Finding the strain along [100] under uniaxial stress at which Re7W (Pmmm) has the required volume per atom

The aim is to find the strain along [100] under uniaxial stress at which the volume per atom of Re7W (Pmmm) comes to 14.87 Å³, within 0.01 Å³, using PBEsol calculations in VASP 6.6.1. Calculations can be carried out only at the following settings: -1.5, 0, +1.5 and +3 %.

The search starts at 0 %, which gives 14.77 Å³.

So far the result is too low, and stretching a crystal usually gives it more volume. This points to +1.5 % as the next setting, which yields 14.87 Å³. The target of 14.87 Å³ is met at +1.5 %, with 14.87 Å³, after two runs.